Calculations at the PBEsol level in SIESTA are used here to find at which thickness of a film with (100) faces the density of states near the Fermi level of ZrSi (Pnma) equals 0.52 states/eV per atom, within 0.01 states/eV per atom. The crystal structures used here had been relaxed beforehand with PBE. For now, the runs are limited to the settings 3.5, 7, 10.5 and 14 Å.

At 7 Å, the first result is 0.54 states/eV per atom. The result lies above the target. To find out which way to move, a second run is made at 3.5 Å, giving 0.80 states/eV per atom. That step went the wrong way, so the next run is at 14 Å, on the other side. It gives 0.50 states/eV per atom. With the target between the values at 7 Å and 14 Å, a run at 10.5 Å follows, giving 0.52 states/eV per atom. That is close enough to 0.52 states/eV per atom, and the search stops after four runs.